Our question is which of 15 crystals of space group P4/nmm that contain fluorine has a mean nearest-neighbour distance equal to 2.55 Å, within a tolerance of 0.02 Å. We answer it by calculating one candidate at a time, with PBEsol in VASP. The table below gives the mean atomic mass of each candidate, which is known in advance.

```
candidate   mean atomic mass (u)
BaIF                        94.4
BaCdPF                      74.9
CsRbMnHgF6                  58.8
CaClF                       31.5
HgHF                        73.5
SrMgF4                      31.3
LaSF                        63.3
BiOF                        81.3
BaCuTeF                     86.9
SrCaF4                      33.9
In2AsF                      80.9
SrAgSF                      61.6
BaAgTeF                     97.9
CaFeAsF                     47.5
CaFePF                      36.5
```

To choose among the candidates, we can draw on earlier results for crystals of space group P4/nmm that contain fluorine. In these, crystals with a higher mean atomic mass mostly have a larger mean nearest-neighbour distance.

1. To begin with, we calculate LaSF and find a mean nearest-neighbour distance of 2.67 Å.
2. This is too high, so we next choose a crystal with a lower mean atomic mass: CsRbMnHgF6, whose mean atomic mass is 58.8 u. It gives 2.20 Å.
3. The last two results define a straight line, which reaches the target at a mean atomic mass of approximately 62.2 u. The remaining candidate nearest to this is SrAgSF, with 61.6 u, and it gives 2.55 Å.

Since the value lies within the tolerance, this is the crystal we set out to find. In total the search required three runs.